At which biaxial strain in the (110) plane does CdCu2GeSe4 (I-42m) have a mean nearest-neighbour distance of 2.4453 Å? A deviation of up to 0.0010 Å is accepted. The search uses r2SCAN calculations run in GPAW. Runs are possible only at the following settings: -1.5, -0.75, 0, +0.75 and +1.5 %.

At 0 %, the first run gives 2.4401 Å. The current value is too low. It is known that stretching a crystal usually moves its atoms apart. The next setting is chosen on that basis. The run uses +1.5 %. It gives 2.4511 Å.

Drawing a straight line through the last two runs puts the target at about +0.71 %. The run is made at +0.75 %, as close as possible. It gives 2.4455 Å. This lies within the tolerance. The search ends after three runs.